We search 9 point defects in crystals that contain lithium for a substitution energy of 2.479 eV, within 0.300 eV, running r2SCAN in the unnamed code for one candidate at a time.

The table below lists the change in volume per atom for each candidate, taken from earlier calculations.

```
candidate   crystal structure                                                              defect  change in volume (%)
Li2O             antifluorite                                          As-doped, cell of 48 atoms                 7.443
LiTi2O4                  Imm2                                           H-doped, cell of 35 atoms                 0.193
LiTaO3                    R3c                                           P-doped, cell of 40 atoms                 4.217
LiFeP                  P4/nmm                                          Co-doped, cell of 24 atoms                -0.279
LiNi2P2                I4/mmm                                          Cd-doped, cell of 25 atoms                 1.978
Sr3LiSbO6                R-3c                                          Zn-doped, cell of 44 atoms                 1.486
LiAuTe                   Fddd                                          Mg-doped, cell of 24 atoms                -3.050
Li2Ga4PtRh               R-3m  In-doped, +2% biaxial strain in the (0001) plane, cell of 32 atoms                 0.643
LiOsO3                   R-3c                                          Ni-doped, cell of 40 atoms                 1.577
```

Among point defects in crystals that contain lithium, a larger change in volume per atom has mostly gone with a higher substitution energy in earlier results, and this guides which candidate we try.

1. First up is Co-doped LiFeP, which gives -0.666 eV.
2. The result is below the target, which points to a crystal with a larger change in volume per atom. For Ni-doped LiOsO3, with a change in volume per atom of 1.577 %, the value obtained is 2.488 eV.

That matches the target within the tolerance. This crystal is the one we were looking for.